## Matching a target mean nearest-neighbour distance within crystals of three elements

Search among 13 crystals of three elements for a mean nearest-neighbour distance of 2.0539 Å within 0.0300 Å, calculating one candidate at a time with r2SCAN+D3(BJ) in the unnamed code. Mean atomic mass, already known, for each candidate:

```
candidate         mean atomic mass (u)
ZnIn2S4 (P6_3mc)                    60
NbAsS4 (I-4)                        49
WMoO4 (Cm)                          57
LiOsO3 (R-3c)                       49
Al2PN (P-4m2)                       25
Zr3HfS8 (P-4m2)                     59
VClO (Pmmn)                         34
H9C14I (Pnma)                       13
Bi2Te2Se (R-3m)                    150
Hf2SeS3 (P-3m1)                     89
In5AsP4 (Imm2)                      77
Zn2SeS (P3m1)                       60
TaNb3B4 (Pm-3m)                     63
```

Among crystals of three elements, a higher mean atomic mass has mostly gone with a larger mean nearest-neighbour distance in earlier results. The choice follows this.

The first candidate, VClO, gives 2.0939 Å. To bring the result down, Al2PN was tried, having a lower mean atomic mass of 25 u. It gives 2.0545 Å. It is within tolerance, so this is the crystal sought.